Which of 11 crystals of space group P4/mmm has an elastic constant C33 of 341.0 GPa, within 20.0 GPa? We calculate the elastic constant C33 for one candidate at a time with AM05 in VASP 6.6.1.

Earlier calculations give the volume per atom for every candidate. These values are collected in the following table.

```
candidate  volume per atom (Å³)
TaVC2                      9.97
Mg2ZrTiO6                 12.30
Sr2TiPbO6                 13.71
In2Pd                     20.80
ScH2F                     15.19
In2Ir                     19.95
HfNbC2                    11.50
HfTaC2                    11.45
SrMgTe2                   31.99
SrMgO2                    13.96
SrMgS2                    22.90
```

Among crystals of space group P4/mmm, a larger volume per atom has mostly gone with a lower elastic constant C33 in earlier results. The search uses this to choose candidates.

The first candidate is ScH2F. Its elastic constant C33 comes out as 272.7 GPa. Since the value is below the target, the next choice is Sr2TiPbO6, whose volume per atom is smaller at 13.71 Å³. The result is 296.3 GPa. A straight line through the last two results puts the target at a volume per atom of about 10.91 Å³. Of those left, HfTaC2 comes nearest (11.45 Å³), and it gives 710.7 GPa. We need a lower value and therefore a larger volume per atom. The next candidate, Mg2ZrTiO6 (12.30 Å³), yields 341.1 GPa. This is the crystal the search was looking for.